# KCl (rock salt): volume per atom as controlled by share of Cl replaced by Br

Target: a volume per atom of 35.28 Å³ ± 0.20 Å³ for KCl (rock salt). The setting varied is share of Cl replaced by Br, and each run is a PBEsol calculation in VASP 6.6.1. The available settings are limited to 0, 25, 50, 75 and 100 %.

The search begins at 0 %, which yields 30.48 Å³.

An undershoot at the very first run, which used the outermost setting, leaves a single direction open. Moving one step in that direction, to 25 %, gives 31.76 Å³.

On a straight-line estimate the target falls at about 94 %, so the next run is at the nearest setting, 100 %. It gives 35.22 Å³.

The value is accepted, being within the tolerance, and the search ends.